**Progress on adjusting strain along [0001] under uniaxial stress to bring the band gap of MgZn3Se2S2 (P3m1) to a target value**

Using WC in Quantum ESPRESSO, we search for the strain along [0001] under uniaxial stress that brings the band gap of MgZn3Se2S2 (P3m1) to 1.317 eV, accepting any result within 0.005 eV. We did not relax the structures with the same method. They had been relaxed with PBE before these calculations. Only the settings -2.25, -1.5, -0.75 and 0 % are available for runs.

At 0 %, the starting point, the result is 1.278 eV. The first run already used the setting at the end of the range, and its value came out too low. Only settings on one side remain, so the next run used -1.5 %, which gave 1.352 eV. The last two runs define a straight line that crosses the target at about -0.79 %. At -0.75 %, the closest setting we can use, the result is 1.317 eV. This result is inside the tolerance, so the search is complete.